We search 13 crystals of space group R-3c for a formation energy of -1.0993 eV/atom, within 0.1000 eV/atom. Each candidate needs its own calculation. These use PBEsol in VASP 6.6.1. We start from known values. The table shows the volume per atom of each candidate, taken from earlier calculations.

| candidate | volume per atom (Å³) |
|---|---|
| TaAgO3 | 11.97 |
| AlInSe3 | 22.53 |
| AlF3 | 11.04 |
| CuPd2Sn3 | 19.35 |
| GaF3 | 11.72 |
| MnCO3 | 10.00 |
| ZnWO3 | 10.54 |
| Cs6I4O | 48.33 |
| TiBiO3 | 11.91 |
| Mn2FeTe3 | 18.98 |
| InF3 | 15.01 |
| NaSe3N | 25.81 |
| Zn3CuSbO6 | 12.07 |

Earlier data on crystals of space group R-3c help here. In these, the formation energy is mostly higher where the volume per atom is larger. This tells us which candidate to try. AlInSe3 is calculated first. Its formation energy is -0.5279 eV/atom. Too high. We move to a smaller volume per atom and choose Mn2FeTe3 (18.98 Å³). The result is 0.0092 eV/atom. Against the rule of thumb, Mn2FeTe3 moved the result away from the target. So the volume per atom does not explain everything. The search continues. We are above the target. Next is MnCO3, with a smaller volume per atom of 10.00 Å³. Its result is -1.4651 eV/atom. A straight line through the last two results puts the target at a volume per atom of about 12.23 Å³. Of the remaining candidates, Zn3CuSbO6 comes nearest, with 12.07 Å³. It gives -1.1540 eV/atom. This crystal meets the tolerance. The search ends after four runs.